The aim is to find the share of In replaced by Ga that gives InP (zinc blende) a Young's modulus of 112.10 GPa, to within 2.00 GPa. We run calculations with PET-MAD-S 1.6+D3(BJ) in UPET 0.3.1 to find it. Only the following settings are possible for the runs: 0, 25, 50, 75 and 100 %.

At 50 %, the first run gives 100.45 GPa.
This is too low. One run does not show which way to go. So we make a second run at 75 %. It gives 112.07 GPa.
So the target of 112.10 GPa is met within the tolerance. It took two runs.